Using LDA in VASP, we vary the pressure for Mn2Ga5 (P4/mbm) until its maximum atomic spin moment comes to 1.90 μB, within 0.01 μB. The structures used here come from an earlier relaxation with PBEsol. Only the settings 0, 3, 6 and 12 GPa are available for runs.

Starting at 0 GPa, we get 1.96 μB. An extreme setting was used first, and the result was too high. The remaining candidates all lie on one side of it. Next is 3 GPa, with a result of 1.89 μB. The result lies within the tolerance, and the search is done after two runs.